# Finding a wanted substitution energy within point defects in crystals that contain oxygen

Which of 13 point defects in crystals that contain oxygen has a substitution energy of 5.33 eV, within 0.30 eV? To answer this, PBEsol calculations in the unnamed plane-wave code were run for one candidate at a time. The table below records the change in volume per atom of each candidate, taken from earlier calculations.

\begin{tabular}{lrrr}
\hline
candidate & crystal structure & defect & change in volume (\%) \\
\hline
SrSnO3 & Imma & Ge-doped, cell of 30 atoms & -2.7 \\
Sr2Ca2BiSbO & I4mm & P-doped, cell of 35 atoms & -1.9 \\
Al2O3 & R3m & Pb-doped, cell of 35 atoms & 4.2 \\
LiCo2O4 & Imma & Na-doped, cell of 28 atoms & 2.4 \\
Y3TaO7 & Cmcm & Mo-doped, cell of 44 atoms & -0.4 \\
KNbO3 & Amm2 & W-doped, cell of 30 atoms & -2.1 \\
MgTa2O6 & Pmn2\_1 & P-doped, cell of 36 atoms & 1.9 \\
Ga4CdO7 & C2/c & Hg-doped, cell of 24 atoms & 2.0 \\
Sc2O3 & C2/m & La-doped, cell of 30 atoms & 4.3 \\
ZrO2 & P2\_1/c & Na-doped, cell of 24 atoms & 2.2 \\
Sr3V2O8 & R-3m & Rb-doped, cell of 52 atoms & 1.2 \\
MgTi2O5 & Cmcm & P-doped, cell of 48 atoms & 3.1 \\
TiFe2BiO6 & R3 & Co-doped, cell of 40 atoms & -0.3 \\
\hline
\end{tabular}

Among point defects in crystals that contain oxygen, a larger change in volume per atom had mostly gone with a higher substitution energy in earlier results. The search used this as a guide, within point defects in crystals that contain oxygen only.

Candidate 1, P-doped Sr2Ca2BiSbO, gave a substitution energy of -0.29 eV. Below target, so the search moved to a larger change in volume per atom: P-doped MgTa2O6 (1.9 %) gave 6.98 eV. Linear estimate of the change in volume per atom at the target: about 1.0 %. Nearest remaining candidate: Rb-doped Sr3V2O8 (1.2 %). Result: 5.34 eV. The match was found here, after three runs.